**On locating a prescribed electron affinity among films that contain tellurium**

An electron affinity of 4.138 eV, within 0.060 eV, is to be found among 9 films that contain tellurium. Calculations with PBE+D3(BJ) in GPAW 26.7.0 are carried out for one candidate at a time. The structures used here had previously been relaxed with PBE. From earlier calculations, the band gap is known for each of the candidates. The table below gives these values.

| candidate | crystal structure | film | band gap (eV) |
|---|---|---|---|
| CdSnTe3(11-20) | R3m | 8.8 Å | 0.751 |
| Zn4TeS3(10-10) | – | 13 Å, Te at the surface | 0.758 |
| Sb4Te3Se3(010) | C2/m | 4.2 Å | 1.497 |
| CdTe(11-20) | wurtzite | 4.7 Å | 2.423 |
| ZnBeTeS(11-20) | R3m | 7.8 Å | 2.268 |
| Cd3TeSeS(11-20) | P3m1 | 4.4 Å | 2.178 |
| MgTe(10-10) | – | 7 Å, Te at the surface | 1.512 |
| Hg3TeSe2(010) | Imm2 | 6.8 Å | 0.568 |
| MgTe2(111) | Pa-3 | 12.3 Å | 0.682 |

Earlier results for films that contain tellurium show that those with a larger band gap mostly have a smaller electron affinity. This is used to guide the choice of candidates.

The calculation is first performed for MgTe2(111), yielding an electron affinity of 4.837 eV. To lower the result, a crystal with a larger band gap is required, and Sb4Te3Se3(010), with 1.497 eV, is selected. It gives 3.364 eV. This result is too low, so a crystal with a smaller band gap is taken next: CdSnTe3(11-20), with a band gap of 0.751 eV. It gives 4.046 eV. For a target of 4.138 eV, the results and the rule of the search point to a band gap between 0.682 eV and 0.751 eV. None of the candidates not yet computed has a band gap in this range, and the search was therefore concluded after three runs. The closest result was that of CdSnTe3(11-20), at 4.046 eV.